Picking one of the crystals of space group P3m1 by its minimum direct gap

Task: which of 10 crystals of space group P3m1 has a minimum direct gap of 1.73 eV, within 0.10 eV? We calculate the minimum direct gap with HSE06+D3(BJ) in VASP, one candidate at a time. Structure relaxation was a separate step. It used another method, PBEsol.

The mean atomic mass of each candidate is already known. It is listed below.

```
candidate,mean atomic mass (u)
CaGaSnH,57.38
Zn5PbS6,60.54
CdHgS2,94.28
LuCuBrN,83.11
Cd2HgSeS2,94.75
AlB2N3,15.10
GaInSbP,84.32
BaSrCdAs2,97.44
Ga2AsP,61.34
Cd2SeS,83.96
```

Earlier results for crystals of space group P3m1 show a pattern. Those with a higher mean atomic mass mostly have a smaller minimum direct gap. This guides our choice.

The search begins with Cd2HgSeS2, which gives 1.17 eV. This is too low. So we pick a crystal with a lower mean atomic mass: GaInSbP, with 84.32 u. It gives 0.68 eV. With GaInSbP, we are further from the target than before. The rule of thumb is not exact, and the mean atomic mass is not the whole story. We continue. To raise the result, a candidate with a lower mean atomic mass is selected: Ga2AsP (61.34 u), giving 1.70 eV. This matches the target of 1.73 eV. The search ends here.